Locating a target formation energy among crystals of three elements

Among 15 crystals of three elements, the search is for one with a formation energy of -0.82 eV/atom within 0.10 eV/atom, using PBEsol+D3 calculations in SIESTA, one candidate at a time.

Listed below is the volume per atom of every candidate, as obtained in earlier calculations.

| candidate | volume per atom (Å³) |
|---|---|
| CaCdF4 (Pmmn) | 13.16 |
| Sb4SeS5 (Cm) | 23.56 |
| KBiO3 (R-3c) | 15.05 |
| BiSbTe3 (R3m) | 32.18 |
| GaInSb2 (Ima2) | 31.51 |
| ZnCd3O4 (P-43m) | 15.01 |
| Al3As2P (I-4m2) | 22.09 |
| KSbO3 (R-3) | 15.60 |
| ZnSiN2 (R3m) | 10.33 |
| GaInSb2 (P3m1) | 31.47 |
| MgZnSe2 (R3m) | 24.09 |
| MgCd7O8 (R3m) | 15.43 |
| BaSrCl4 (P4/mmm) | 29.46 |
| GaIn3Te4 (P3m1) | 33.03 |
| Sb4Te3Se3 (C2/m) | 29.00 |

Guiding the choice is a trend seen in earlier results for crystals of three elements, where a larger volume per atom mostly goes with a higher formation energy.

1. A first calculation, for GaIn3Te4, yields a formation energy of -0.29 eV/atom.
2. The value lies above the target, so the search turns to a smaller volume per atom and takes Sb4Te3Se3, at 29.00 Å³. This gives -0.19 eV/atom.
3. Contrary to expectation, the value for Sb4Te3Se3 is further from the target, showing that the volume per atom is not the only factor. The search continues from here. With the result too high, Sb4SeS5 is chosen for its smaller volume per atom of 23.56 Å³. It yields -0.38 eV/atom.
4. From a linear estimate through the last two results, the target lies near a volume per atom of 10.96 Å³. The closest remaining candidate is ZnSiN2, at 10.33 Å³, which gives -0.88 eV/atom.

Thus the crystal being looked for is found after four runs.